This search looks for the strain along [110] under uniaxial stress at which the uniaxial stress of Si (diamond) comes to 3.20 GPa, within 0.30 GPa. Each run uses revTPSS in VASP. Only the values -2, -1, +1 and +2 % can be sampled in the calculations.

The starting point is +1 %. It gives 1.57 GPa. The value is too low at this point. We moved to +2 %, since more stretching needs more tensile stress. The new value is 3.08 GPa. This result lies close enough to the target of 3.20 GPa. The search stops after two runs.